For 9 crystals with the rock-salt structure, the volume per atom is computed one by one with r2SCAN+SOC using VASP, until a value of 27.2 Å³ within 0.6 Å³ is found. Each candidate is listed with its mean atomic mass, which is known beforehand.

\begin{tabular}{lr}
\hline
candidate & mean atomic mass (u) \\
\hline
GaN & 42 \\
YN & 51 \\
SnSe & 99 \\
AlN & 20 \\
ScN & 29 \\
GeS & 52 \\
AgBr & 94 \\
GeSe & 76 \\
TiN & 31 \\
\hline
\end{tabular}

Earlier results for crystals with the rock-salt structure show that a higher mean atomic mass mostly goes with a larger volume per atom. This is used to guide the choice of candidates.

The first crystal calculated is TiN, with a volume per atom of 9.5 Å³. The value falls short of the target. Next, SnSe is chosen for its higher mean atomic mass (99 u), and 27.0 Å³ is obtained. This is the crystal that was sought, and the search ends after two runs.